Solution: picking one of the crystals that contain nitrogen with a set estimated Vickers hardness

Problem: which of 12 crystals that contain nitrogen has an estimated Vickers hardness of 16.4 GPa, within 1.0 GPa? The estimated Vickers hardness is calculated with PBE in Quantum ESPRESSO, one candidate at a time.

Earlier calculations give the following values of volume per atom for the candidates.

\begin{tabular}{lr}
\hline
candidate & volume per atom (Å³) \\
\hline
B4P3N (P-43m) & 10.2 \\
GaN (zinc blende) & 11.8 \\
GaInN2 (P3m1) & 13.8 \\
B2PN (P3m1) & 8.8 \\
B3PN2 (I-4m2) & 7.7 \\
AlB2PN2 (P3m1) & 9.6 \\
Al4P3N (P-43m) & 17.7 \\
BN (wurtzite) & 6.0 \\
GaAlN2 (Pmn2\_1) & 11.2 \\
InB3N4 (P-43m) & 8.1 \\
Al2B3PN4 (Imm2) & 8.9 \\
Al2GaInN4 (Pm) & 12.1 \\
\hline
\end{tabular}

Since earlier results for crystals that contain nitrogen mostly pair a larger volume per atom with a lower estimated Vickers hardness, this trend directs the search.

First comes B3PN2. Its estimated Vickers hardness is 37.5 GPa. Above the target: a larger volume per atom is needed, and Al2GaInN4, at 12.1 Å³, gives 14.0 GPa. By a linear estimate from the last two results, the target lies at a volume per atom near 11.7 Å³. Closest among the rest is GaN, at 11.8 Å³, which gives 15.5 GPa. That matches the target of 16.4 GPa, and the search stops after three runs.